Which of these 10 crystals of space group Cm has an effective hole mass of 0.49 mₑ, within 0.02 mₑ? We calculate the effective hole mass one candidate at a time with r2SCAN in VASP 6.6.1. Here is the band gap of every candidate, as found in earlier calculations.

```
candidate      band gap (eV)
Zn5CdO6                 0.88
Ag2HgSiTe3Se            0.45
Al8In2Sb4AsP5           0.79
Cd6TeSe5                0.83
Ge2Bi2Se5               0.48
MgZnS2                  3.44
Al8AsP7                 1.81
ZrSi2Ge4SnO16           2.85
ZnCd4HgTe3Se3           0.52
ScGaIn4N6               1.25
```

We lean on earlier results for crystals of space group Cm, in which a larger band gap mostly goes together with a larger effective hole mass. Our first calculation, for Al8In2Sb4AsP5, gives 0.30 mₑ. The result is below the target, so the next pick has a larger band gap. That is ScGaIn4N6, with 1.25 eV, and it gives 0.47 mₑ. With that, we have found the crystal we wanted, and no further candidates need checking.